## Matching a set value of elastic constant C44 in a screen of crystals of space group P4/mmm that contain cobalt

Among 9 crystals of space group P4/mmm that contain cobalt, one with an elastic constant C44 of 116 GPa, within 2 GPa, was sought. The elastic constant C44 was calculated for one candidate at a time with UPET 0.3.1 at the PET-OMat-S level.

For each candidate, the volume per atom was determined in earlier calculations. These values are listed in the following table.

\begin{tabular}{lr}
\hline
candidate & volume per atom (Å³) \\
\hline
MnFe5Co2Ni2 & 11.4 \\
Mn2Fe5Co3 & 11.3 \\
Sc2V2CoCu & 15.6 \\
Co2NiPt4Ir & 14.1 \\
ZnFeCo2 & 11.7 \\
CoNiMo2 & 13.3 \\
YCoPb5 & 26.8 \\
Fe5Co2PdPt2 & 13.0 \\
Ti2Al5Co & 14.9 \\
\hline
\end{tabular}

The selection is guided by earlier results for crystals of space group P4/mmm that contain cobalt, in which a larger volume per atom mostly went with a lower elastic constant C44.

Sc2V2CoCu was calculated first, yielding an elastic constant C44 of 60 GPa. Since the last result was too low, a candidate with a smaller volume per atom was taken. For Mn2Fe5Co3 (11.3 Å³), 120 GPa was obtained. A linear estimate from the last two results indicated a volume per atom of about 11.6 Å³. The nearest remaining candidate, ZnFeCo2 (11.7 Å³), yielded 116 GPa. This crystal is therefore the one that was sought, and the search is ended.